The target is an effective electron mass of 0.647 mₑ, within 0.020 mₑ, among 14 crystals of four elements. Each candidate is calculated separately with SCAN in VASP. Before these calculations, all structures had been relaxed with PBE. Earlier calculations give the band gap of each candidate:

| candidate | band gap (eV) |
|---|---|
| BeCd2HgS4 (Pm) | 1.3 |
| Zn2Cd3HgTe6 (P3m1) | 0.4 |
| YAl3PN3 (Cm) | 1.6 |
| TiSnPb2O6 (P4/mmm) | 2.2 |
| Cs4HI2F (Cmmm) | 3.4 |
| Y2Sc3AlN6 (Cm) | 0.7 |
| Mg2ZrSnO6 (P4/mmm) | 1.2 |
| Si2SnCO8 (C2) | 3.4 |
| AlGaIn2O6 (P-6m2) | 2.1 |
| LaAl2BiO6 (P-3m1) | 2.5 |
| Ca2ZrHfO6 (R3m) | 4.2 |
| Mg8ZnCdO10 (C2/m) | 3.2 |
| YAl3P2N2 (Cm) | 1.1 |
| Li2ZnSnS4 (I-4) | 2.5 |

Among crystals of four elements, a larger band gap mostly goes with a larger effective electron mass, according to earlier results. The search uses this. Calculated first, Zn2Cd3HgTe6 gives 0.048 mₑ. That is too low, so a crystal with a larger band gap comes next: Cs4HI2F, with 3.4 eV. It gives 0.657 mₑ. This is the crystal that was looked for, and the search ends.